The aim was to find the biaxial strain in the (001) plane at which the volume per atom of ZnBi (Pbca) came to 25.959 Å³, within 0.060 Å³. The runs used LDA in CP2K. Only a fixed set of settings was available for the simulations: 0, +1.5, +3 and +4.5 %.

The search began at +4.5 %, which gave 26.758 Å³. The value so far was too high. Since stretching a crystal usually gives it more volume, the next run used +3 %, which gave 26.375 Å³. Drawing a straight line through the two latest results suggested about +1.4 %. The nearest setting, +1.5 %, gave 25.961 Å³. The value was within the tolerance of the target, which ended the search after three runs.